Calculations with rev-vdW-DF2 in CP2K 2026.2 were used to locate the pressure at which the mean nearest-neighbour distance of NbMoSeS3 (P3m1) came to 2.4732 Å, within 0.0004 Å. Only the settings 0, 0.5, 1, 1.5 and 2 GPa were available for the calculations.

At 2 GPa, the initial run resulted in 2.4711 Å.

Because pressure usually brings the atoms closer together and the last result was too low, the search proceeded to 1 GPa. This run gave 2.4751 Å.

A linear estimate from the last two runs placed the target near 1.48 GPa. The run at 1.5 GPa, the closest available setting, yielded 2.4731 Å.

The result was accordingly accepted as matching the target of 2.4732 Å, and the search was stopped.